The question for ScCrH2 (Pmmm) is at which strain along [001] under uniaxial stress its Fermi velocity reaches 3.196 ×10⁵ m/s, within 0.010 ×10⁵ m/s. We are answering it with PBE calculations in FLEUR. All geometries come from an earlier relaxation with PBEsol. The available settings are -1, 0, +1 and +2 %, and nothing in between can be run.

First up is the run at -1 %, which gives 3.339 ×10⁵ m/s. A value that is too high from the very end of the range narrows things down to one side. Our next run therefore used 0 %, and it returned 3.268 ×10⁵ m/s.

Following a straight line through the last two runs, the target should be near +1.0 %. At +1 %, the nearest setting available, we get 3.202 ×10⁵ m/s. This is close enough to the target of 3.196 ×10⁵ m/s, and we stop after three runs.

The runs above are summed up in the table that follows, in the order we ran them.

| strain (%) | mean Fermi velocity (×10⁵ m/s) |
|---|---|
| -1 | 3.339 |
| 0 | 3.268 |
| 1 | 3.202 |